We look for the biaxial strain in the (11-20) plane that brings the density of InP (wurtzite) to 4.85 g/cm³, within 0.01 g/cm³, using PBEsol calculations in Quantum ESPRESSO. Only the settings -3, -2, -1 and 0 % are available for calculation.

The search opens at −2 % with a result of 4.90 g/cm³. So far the result is too high, and physics points the way: stretching a crystal usually lowers its density. The search therefore tries 0 % and obtains 4.78 g/cm³. A linear estimate places the target around −1.2 %. We take the nearest setting, −1 %, and obtain 4.84 g/cm³. This one is within the tolerance, and the search finishes.

For reference, the table gathers all of these runs in the order they happened.

```
strain (%)  density (g/cm³)
−2                     4.90
0                      4.78
−1                     4.84
```